Which of 12 crystals that contain tin has a volume per atom of 24.01 Å³, within 0.90 Å³? We calculate the volume per atom one candidate at a time with PBE in CP2K. The table below gives the known mean atomic mass of every candidate.

```
candidate            mean atomic mass (u)
Sn2Pb4TeSeS4 (Amm2)                116.75
Ge5Sn2C (P3m1)                      76.57
Rb2CdSnBr6 (P4/mmm)                 88.15
SrZrSnPbO6 (P4/mmm)                 60.07
GeSnSb2TeSe4 (Cm)                   97.59
HfTi2SnO8 (P3m1)                    43.41
Si9Sn5 (R3m)                        60.45
ZrSnPb2O6 (P4/mmm)                  72.03
HgSnBi2 (R3m)                      184.31
SnAs (rock salt)                    96.82
AlSn (P6_3/mmc)                     72.85
Sr2TiSnO6 (P4/mmm)                  43.78
```

We choose candidates with one rule in mind: in earlier results for crystals that contain tin, those with a higher mean atomic mass mostly had a larger volume per atom.

First up is GeSnSb2TeSe4, which gives 29.64 Å³. The value is above the target. A lower mean atomic mass is therefore sought, and ZrSnPb2O6 (72.03 u) is calculated next, giving 14.55 Å³. The linear estimate from the last two results points to a mean atomic mass near 88.05 u. The nearest remaining crystal is Rb2CdSnBr6 (88.15 u), which gives 37.94 Å³. Drawing a straight line through the two latest results gives a mean atomic mass of about 78.55 u. We take Ge5Sn2C, at 76.57 u the closest of those left, and get 24.13 Å³. This is the crystal we were looking for, so the search ends here.